**Screening of crystals that contain indium for a prescribed effective electron mass**

Sought is the crystal among 16 crystals that contain indium with an effective electron mass of 0.036 mₑ, within 0.009 mₑ. The effective electron mass is calculated one candidate at a time with PBE+D3(BJ) in GPAW. All structures had been relaxed with PBEsol before the values were calculated.

For each candidate, the band gap from previous calculations is shown in the table below.

| candidate | structure | band gap (eV) |
|---|---|---|
| InAlN2 | P3m1 | 0.999 |
| Al4GaInSb6 | P3m1 | 0.325 |
| Al2In2SbP3 | Cmm2 | 0.439 |
| AlGa2In2As5 | P1 | 0.458 |
| Ga2InP3 | I-4m2 | 1.293 |
| InAgGe2O6 | R-3 | 1.085 |
| AlGa2InS6 | R3 | 0.957 |
| Al3In2As5 | C2 | 1.028 |
| AlGaIn2Se6 | Cm | 1.023 |
| In2S3 | Cc | 1.648 |
| GaInO3 | R-3 | 1.676 |
| Ga2InAsP2 | Imm2 | 0.779 |
| In4TeSeS2 | Pm | 0.526 |
| In3AsP2 | Imm2 | 0.302 |
| Ga2In2SeS3 | Pm | 1.149 |
| Al2GaIn3N6 | P31m | 0.815 |

The choice is guided by a trend seen in earlier results for crystals that contain indium: the band gap and the effective electron mass mostly rise together. Al3In2As5 is calculated first, giving 0.071 mₑ. Since the value is too high, Ga2InAsP2 is calculated next for its smaller band gap of 0.779 eV. The result is 0.066 mₑ. The result is too high. AlGa2In2As5, whose band gap is smaller at 0.458 eV, follows and gives 0.031 mₑ. This matches 0.036 mₑ within the tolerance, so the search is concluded with this crystal.